We ask at which biaxial strain in the (001) plane the band gap of Ge4TeSeS2 (Pm) reaches 0.48 eV, within 0.02 eV, and answer this with calculations using PBE in GPAW. All calculations start from structures that rev-vdW-DF2 had already relaxed. We restrict the runs to -1, 0, +1 and +2 %, and no intermediate settings are computed.

A first run at +2 % returns 0.79 eV. With the first run at the edge of the range and its value too high, every remaining candidate lies on one side. The search turns to +1 % and obtains 0.77 eV.

The last step goes the right way but not far enough, so the next run moves further, to −1 %, and gives 0.48 eV. This meets the target of 0.48 eV within the tolerance, so no further runs are needed.